For 10 crystals of space group Pmmm that contain ruthenium, the density is computed one by one with PBE using CP2K, until a value of 10.304 g/cm³ within 0.300 g/cm³ is found.

Each candidate is listed with its mean atomic mass, which is known beforehand.

\begin{tabular}{lr}
\hline
candidate & mean atomic mass (u) \\
\hline
Ta2Al3Ru3 & 93.3 \\
Sc2Cu3Ru3C2 & 60.8 \\
Al4NiCu2Ru & 49.3 \\
TaCoRhRu & 111.0 \\
Al4NiPtIrRu & 81.9 \\
Al4NiPt2Ru & 82.2 \\
RuWO4 & 58.2 \\
CoRuWMo & 109.9 \\
CoRu3Si8 & 48.9 \\
NiRu3 & 90.5 \\
\hline
\end{tabular}

Earlier results for crystals of space group Pmmm that contain ruthenium show that a higher mean atomic mass mostly goes with a higher density. This is used to guide the choice of candidates.

A first calculation is made for Sc2Cu3Ru3C2, giving 7.585 g/cm³.

Since the result is too low, a higher mean atomic mass is required. The candidate Al4NiPt2Ru (82.2 u) gives 9.932 g/cm³.

Too low a value calls for a higher mean atomic mass, and Ta2Al3Ru3, with 93.3 u, is calculated next, yielding 10.197 g/cm³.

The search is ended here, since this crystal is the one sought. It was found after three runs.